The Young's modulus of crystals of space group R-3m: a targeted search

Which of 15 crystals of space group R-3m has a Young's modulus of 203.65 GPa, within 8.00 GPa? The candidates are calculated one by one with PET-OMat-S in UPET.

Earlier calculations provide the volume per atom for each candidate, as given in the following table.

```
candidate   volume per atom (Å³)
ZnSnS2                     20.62
Hf2Ni3S2                   14.74
Y2BiSb                     30.84
Al4NiRu                    16.08
TaAgN2                     13.68
AuIrSe2                    22.98
NiMoGe4                    16.79
Sc2AlInN4                  11.13
Ta2SiC                     14.07
CaPd4O8                    14.53
TiNbCo4                    12.45
Al2NiCu5                   12.20
Hf2VMn4W                   14.08
Zr2Hf2NbN5                 11.73
TiPbN2                     13.28
```

Among crystals of space group R-3m, a larger volume per atom has mostly gone with a lower Young's modulus in earlier results, and the search makes use of this. The first candidate is TiNbCo4, whose Young's modulus comes out as 262.50 GPa. This is too high, so a crystal with a larger volume per atom is taken next: Al4NiRu, whose volume per atom is 16.08 Å³. It gives 99.64 GPa. A straight line through the last two results puts the target at a volume per atom of about 13.76 Å³. Of those left, TaAgN2 comes nearest (13.68 Å³), and it gives 138.55 GPa. Since the value is too low, a candidate with a smaller volume per atom follows, namely TiPbN2 with 13.28 Å³. The calculation gives 204.67 GPa. The search is complete, since this crystal meets the target, 203.65 GPa.